A screen of crystals that contain phosphorus by band gap

We looked among 13 crystals that contain phosphorus for one whose band gap came to 1.13 eV, within 0.06 eV, calculating one candidate after another with revPBE in Quantum ESPRESSO 7.5. Before these calculations, the crystal structures had been relaxed with PBEsol.

Before the search, the mean atomic mass was on hand for all candidates:

```
candidate,mean atomic mass (u)
Ga2AsP (R3m),61
AlInSbP (Pmm2),74
BaMnSbP (I4/mmm),86
GaAlP2 (P3m1),40
GaP (wurtzite),50
CdAuP3 (C2/m),80
AlGaIn2P4 (Cm),56
Al4AsP3 (R3m),34
AlGa2As2P (Pm),58
Zn2PI (R3m),72
AlGa5Sb3P3 (R3),69
Au2P3 (C2/m),97
AlGa3P4 (P-43m),45
```

For crystals that contain phosphorus, earlier results suggested that a higher mean atomic mass usually meant a smaller band gap, so the search followed that lead.

The search began with Au2P3, which gave 0.00 eV.

The result fell short, so a crystal with a lower mean atomic mass came next. AlGa5Sb3P3, at 69 u, gave 0.00 eV.

Since the value was below the target, GaAlP2 was tried next, with a lower mean atomic mass of 40 u. The result was 1.59 eV.

According to a linear estimate, the target corresponded to a mean atomic mass of about 48 u. The best match left was GaP, at 50 u, giving 1.46 eV.

That was too high, so the next candidate had a higher mean atomic mass: AlGa2As2P, with 58 u. It gave 1.16 eV.

This crystal met the target, and the search ended there.